The question for this entry: at which pressure does the lattice parameter a of IrO2 (rutile) reach 4.4273 Å, within 0.0030 Å? We answer it with LDA calculations in Quantum ESPRESSO. The setup allows runs at 0, 3, 6, 9 and 12 GPa and at nothing in between.

A first calculation at 12 GPa yields 4.3776 Å. Our last value was too low, and since pressure usually shortens the lattice parameters, we know where to look next. The run at 9 GPa gives 4.3930 Å.

A linear estimate from the last two runs points to about 2.3 GPa. We run at the closest available setting, 3 GPa, and get 4.4256 Å. This is within the tolerance, and the search is complete after three runs.